The task is to find the biaxial strain in the (0001) plane at which the strain normal to the plane of CaZn2Sb2 (P-3m1) reaches 0.58 %, within 0.10 %. This is determined by calculations with r2SCAN in the unnamed code. Permitted settings for the runs: -2, -1, +1 and +2 %.

Run 1 at +2 % gives -1.36 %. The last value is too low. Because a crystal that is stretched in a plane usually gets thinner across it, the search moves to +1 %. The result there is -0.67 %. A straight line through the last two points meets the target at about -0.8 %, so the next run is at -1 %, the nearest available setting. It gives 0.63 %. This meets the target of 0.58 % within the tolerance, and the search stops here.